## Adjusting the biaxial strain in the (0001) plane to set the volume per atom of GaIn3Se3S (P3m1)

We want to find the biaxial strain in the (0001) plane at which GaIn3Se3S (P3m1) has a volume per atom of 27.3 Å³, give or take 0.1 Å³. The runs use PET-MAD-S 1.6+D3(BJ) in UPET 0.3.1. Only the settings -3, -1.5, 0, +1.5 and +3 % can be computed, and the search is restricted to these values.

Our starting point is +3 %, which gives 28.4 Å³.
The result so far is too high, and stretching a crystal usually gives it more volume. On that basis the search continues with +1.5 %, which returns 27.8 Å³.
Drawing a straight line through the last two results, we expect the target at about +0.2 %. The nearest setting we can use is 0 %, and it gives 27.3 Å³.
With 27.3 Å³ at 0 %, the target is met after three runs.